# Matching a target transverse speed of sound within a set of crystals of space group P-43m

For 11 crystals of space group P-43m, the transverse speed of sound is computed candidate by candidate with PBE in CP2K 2026.2 until one reaches 3.314 km/s within 0.100 km/s. From earlier calculations, the candidates have the following mean nearest-neighbour distances:

| candidate | mean nearest-neighbour distance (Å) |
|---|---|
| SrLi3GaTe4 | 2.7973 |
| Si3Ge4Sn | 2.4749 |
| Li3NbS4 | 2.3813 |
| Si4Ge3C | 2.1681 |
| NbCu3S4 | 2.3493 |
| SrLi3AlTe4 | 2.7830 |
| Al4AsP3 | 2.4034 |
| Si7Sn | 2.4127 |
| Al4Sb3As | 2.5993 |
| SrLi3InTe4 | 2.8926 |
| Al3InP4 | 2.4163 |

Among crystals of space group P-43m, previous calculations indicate that those with a larger mean nearest-neighbour distance mostly have a lower transverse speed of sound, which is used to select the next candidate. For Si7Sn, the first candidate, the calculated transverse speed of sound is 4.299 km/s. Since the result is too high, the next candidate has a larger mean nearest-neighbour distance. Al4Sb3As, with 2.5993 Å, gives 2.842 km/s. Linear estimate: mean nearest-neighbour distance of about 2.5389 Å. Among the remaining candidates, Si3Ge4Sn (2.4749 Å) is nearest and yields 3.338 km/s. This is the crystal that was sought, and the search ends.